Screening of crystals of four elements for a specified mean nearest-neighbour distance

Among 12 crystals of four elements, a crystal with a mean nearest-neighbour distance of 2.12 Å, within 0.03 Å, was sought by calculating the mean nearest-neighbour distance of one candidate after another with PBEsol in GPAW 26.7.0. The table below gives the known mean atomic mass of every candidate.

| candidate | mean atomic mass (u) |
|---|---|
| BiSbTe2Se2 (Cm) | 124.0 |
| Sr3Sc2HfO9 (P-3m1) | 45.0 |
| MgCd2Te2S (I-4m2) | 89.4 |
| BaHfSb2O8 (P-3m1) | 57.3 |
| Ni3Pd2RuSi3 (Amm2) | 63.8 |
| MgZnCd2O4 (Pm) | 47.3 |
| Cs2AgAsBr6 (Fm-3m) | 92.8 |
| TaVCN (Pmn2_1) | 64.5 |
| Ba2CuI2Cl4 (I4/mmm) | 81.5 |
| AlSbAsP (P3m1) | 63.7 |
| TiNb2CoCu6 (P4mm) | 67.4 |
| Ge4Sb2IBr (Cm) | 92.6 |

The choice was guided by earlier results for crystals of four elements, in which a higher mean atomic mass usually accompanied a larger mean nearest-neighbour distance. The first candidate is BaHfSb2O8, whose mean nearest-neighbour distance comes out as 1.96 Å. The value being too low, the search turns to TaVCN, which has a higher mean atomic mass (64.5 u). Its calculated value is 2.13 Å. Its result meets the target of 2.12 Å within the tolerance, which identifies it as the crystal sought.